Runs with RPBE in Quantum ESPRESSO are used to locate the pressure at which the band gap of ZnTe (zinc blende) equals 1.411 eV, within 0.020 eV. Runs can be set up at 0, 1, 2 and 4 GPa. Intermediate settings are not possible.

Run 1, at 0 GPa, gives 1.043 eV. The starting setting was the end of the available range, and its value was too low. The search can move in one direction only. Next: 2 GPa, giving 1.240 eV. A straight line through the last two runs reaches the target at about 3.7 GPa. Nearest available setting 4 GPa: 1.420 eV. That meets the target 1.411 eV within tolerance. Search stopped after three runs.

Runs, in chronological order:

| pressure (GPa) | band gap (eV) |
|---|---|
| 0 | 1.043 |
| 2 | 1.240 |
| 4 | 1.420 |